The task is to find a crystal with an elastic constant C13 of 28.5 GPa, within 4.0 GPa, among 13 crystals of four elements. Each candidate is calculated separately with PBEsol in VASP 6.6.1. The mean nearest-neighbour distance of each candidate has been calculated before. The table that follows reports these results.

| candidate | mean nearest-neighbour distance (Å) |
|---|---|
| AlGaTlP3 (P3m1) | 2.3935 |
| Cd5TeSe2S2 (I-4m2) | 2.6063 |
| Y2ScAlN4 (R3m) | 2.2682 |
| Cu2HgSiS4 (I-42m) | 2.2341 |
| TiTa2W2C5 (I4/mmm) | 2.1430 |
| In2BAsP2 (I-4m2) | 2.3324 |
| CaLi2PbO4 (I-42m) | 2.0376 |
| YSc2GaN4 (I4/mmm) | 2.1751 |
| Al2GaSb2P (P3m1) | 2.5096 |
| NaLiTa2O6 (R32) | 2.0211 |
| ZnCd5Te4Se2 (P3m1) | 2.6913 |
| MgCd3TeSe3 (P3m1) | 2.6366 |
| In4SbAsP2 (P-42m) | 2.6115 |

Among crystals of four elements, a larger mean nearest-neighbour distance has in earlier results mostly gone together with a lower elastic constant C13. The search draws on this tendency.

A first calculation for MgCd3TeSe3 gives an elastic constant C13 of 34.5 GPa. The value lies above the target. A larger mean nearest-neighbour distance is called for, and ZnCd5Te4Se2, at 2.6913 Å, gives 31.2 GPa. The result falls within the tolerance around the target. This crystal is therefore the one looked for, found after two runs.